Adjusting the pressure to obtain a chosen volume per atom for Ti2SiGe (Pmmm)

At which pressure does the volume per atom of Ti2SiGe (Pmmm) come to 13.363 Å³, within 0.090 Å³? This is determined here by calculations with PBEsol, carried out in CP2K. Runs can be performed at 0, 5, 10 and 20 GPa, and at no settings in between.

A first calculation at 0 GPa returns 15.207 Å³. At this point the result is too high. It is known that pressure lowers the volume per atom. This points the search toward 10 GPa, where the value is 14.168 Å³. From the last two runs, a linear estimate puts the target at about 17.7 GPa. The closest setting available is 20 GPa, and there the result is 13.399 Å³. Since this falls within the tolerance, the search is finished.

The table below lists all runs described above, in the order in which they were made.

| pressure (GPa) | volume per atom (Å³) |
|---|---|
| 0 | 15.207 |
| 10 | 14.168 |
| 20 | 13.399 |